# A target band gap among crystals that contain magnesium

The search covers 13 crystals that contain magnesium, looking for a band gap of 5.73 eV give or take 0.20 eV. Each candidate is calculated in turn, with HSE03 in VASP. Crystal structures were relaxed with LDA before these calculations.

The mean atomic mass of each candidate is already known and is listed below.

```
candidate,structure,mean atomic mass (u)
MgGeO3,R-3,29.0
MgS,wurtzite,28.2
Cs2MgSbI,Cc,107.8
Mg3Zn2CdSe6,P3m1,65.8
Cs2MgAsI,Ima2,98.4
MgHfBi2O6,R3,71.7
MgZn4CdSe6,P3m1,72.7
Cs4Mg2SbAsI2,Cm,103.1
MgTiBi2O6,R3,58.6
Mg5CdSe6,P3m1,59.0
Mg4ZnCdSe6,P3m1,62.4
MgSnO3,R-3,38.2
MgSiO3,R-3,20.1
```

For crystals that contain magnesium, earlier results link a higher mean atomic mass with a smaller band gap in most cases. That trend steers the choice of candidate.

For MgHfBi2O6, the first candidate, the band gap is 4.02 eV. Since the value is too low, MgSnO3 is chosen for its lower mean atomic mass of 38.2 u. Its result is 4.37 eV. Below the target, so the search moves to a lower mean atomic mass. MgSiO3, with 20.1 u, gives 8.04 eV. Joining the last two points with a straight line gives a mean atomic mass near 31.5 u. MgGeO3, with 29.0 u, is nearest among the rest and gives 5.85 eV. The crystal matches the target of 5.73 eV, so no further crystals need checking.